Finding a target band gap among films that contain gallium

The task is to find which of 8 films that contain gallium has a band gap of 0.87 eV, within 0.07 eV. We calculate the band gap for one candidate at a time with PBE in SIESTA 5.4.2. Here are the mean nearest-neighbour distances of the candidates, all from earlier calculations.

| candidate | crystal structure | film | mean nearest-neighbour distance (Å) |
|---|---|---|---|
| Li2AlGaO4(010) | C2/m | 7.2 Å | 1.9264 |
| Ti2Ga3Si3(100) | – | 8 Å, Si at the surface | 2.6340 |
| Ga2SbP(11-20) | – | 8 Å, Sb at the surface | 2.4493 |
| AlGaSbP(11-20) | P3m1 | 4.1 Å | 2.4175 |
| Ga2PN(11-20) | R3m | 7.1 Å | 2.0486 |
| Ga2Te5(100) | I4/m | 11.8 Å | 2.7169 |
| GaSb(110) | – | 13 Å, Sb at the surface | 2.6920 |
| TiGa3(100) | – | 8 Å, Ga at the surface | 2.7219 |

The choice is guided by what earlier results show for films that contain gallium: where the mean nearest-neighbour distance is larger, the band gap is mostly smaller.

For AlGaSbP(11-20), the first crystal we try, the result is 1.63 eV. That is too high, so we move to a crystal with a larger mean nearest-neighbour distance: Ga2Te5(100), at 2.7169 Å. It gives 0.88 eV. This is the one we were looking for, found after two runs.